This section describes a search for the biaxial strain in the (001) plane that brings the volume per atom of Ti3Au (Pm-3n) to 16.97 Å³, within 0.03 Å³. All runs use PET-MAD-S 1.6 in UPET 0.3.1. The set of admissible settings is restricted to -0.8, 0, +0.8 and +1.6 %.

The first run, at 0 %, gives 16.60 Å³. At this stage the result is too low. It is known that stretching a crystal usually gives it more volume. The search therefore moves to +0.8 %, where the calculated value is 16.78 Å³.

From the last two points, a linear estimate puts the target at roughly +1.64 %. Using +1.6 %, the nearest available setting, the calculation gives 16.96 Å³. The deviation from 16.97 Å³ is within the tolerance. The search is therefore complete after three runs.

The runs described above are listed below in the order in which they were performed.

```
strain (%)  volume per atom (Å³)
0                          16.60
0.8                        16.78
1.6                        16.96
```